I have 10 crystals of three elements to choose from and want one with a maximum zone-centre phonon frequency without LO shift of 349.44 cm⁻¹, within 10.00 cm⁻¹. The maximum zone-centre phonon frequency without LO shift is calculated with PET-OMat-S in UPET, candidate by candidate.

The following list shows the mean atomic mass of all candidates, which is available before the search begins.

```
candidate         structure  mean atomic mass (u)
CsSrI3     cubic perovskite                   120
ZrNiF6                Fm-3m                    33
Cr6GaSi                R-3m                    51
Tl3BrCl2              P-6m2                   127
Co4Ni3Cu              P-4m2                    59
Zn4PbS5              I4/mmm                    63
TmCo3Ag2             P6/mmm                    94
VCrP8                    C2                    35
Si7GeSn4                 Cm                    62
Co2RhRu                C2/m                    80
```

Among crystals of three elements, a higher mean atomic mass mostly goes with a lower maximum zone-centre phonon frequency without LO shift, as earlier results show. This tells me which candidate to try.

For Co4Ni3Cu, the first crystal I calculate, the result is 269.76 cm⁻¹. Since the value is too low, I choose a crystal with a lower mean atomic mass, namely VCrP8 at 35 u. Its result is 482.22 cm⁻¹. A linear estimate based on the last two results points to a mean atomic mass of about 50 u. With 51 u, Cr6GaSi is the closest candidate left. It gives 349.76 cm⁻¹. So this is the crystal the search was after, and I stop here.